For Hf3Al4C6 (R-3m), the biaxial strain in the (0001) plane is sought at which the density comes to 7.95 g/cm³ (within 0.01 g/cm³). The runs use PBEsol in the unnamed plane-wave code. The accessible settings are limited to -2.25, -1.5, -0.75 and 0 %.

A first run at 0 % yields 7.76 g/cm³. -0.75 % is chosen next, because the value is too low and stretching a crystal usually lowers its density. It gives 7.85 g/cm³.

Drawing a straight line through the last two results puts the target near -1.58 %. The run at -1.5 %, the nearest setting, gives 7.95 g/cm³. This lies within the tolerance of the target, so no further run is needed. Total: three runs.

Every run made so far is collected below, earliest first.

```
strain (%),density (g/cm³)
0,7.76
-0.75,7.85
-1.5,7.95
```